# Locating a crystal with a set Fermi velocity among crystals of space group R3m that contain carbon

Among 11 crystals of space group R3m that contain carbon, one with a Fermi velocity of 2.57 ×10⁵ m/s (tolerance 0.20 ×10⁵ m/s) is sought. Candidates are calculated one by one using LDA in GPAW. All structures were first relaxed with PBEsol and then used as input. Candidates and their known mean atomic masses:

```
candidate  mean atomic mass (u)
TaSiC2                     58.3
TaNbCN                     75.0
HfVCN                      63.9
NbWC                       96.3
VSiC2                      25.8
HfTaCN                     96.4
TiCrCN                     31.5
RuWC                       99.0
NbSiC2                     36.3
HfWSiC                    100.6
TiWC                       81.2
```

Among crystals of space group R3m that contain carbon, a higher mean atomic mass has mostly gone with a higher Fermi velocity in earlier results, and the search uses this to choose the next candidate.

The search begins with TaNbCN, for which the result is 7.73 ×10⁵ m/s. This is too high, so a crystal with a lower mean atomic mass is next: VSiC2, with 25.8 u. It gives 2.59 ×10⁵ m/s. This is the crystal that was looked for, and the search ends.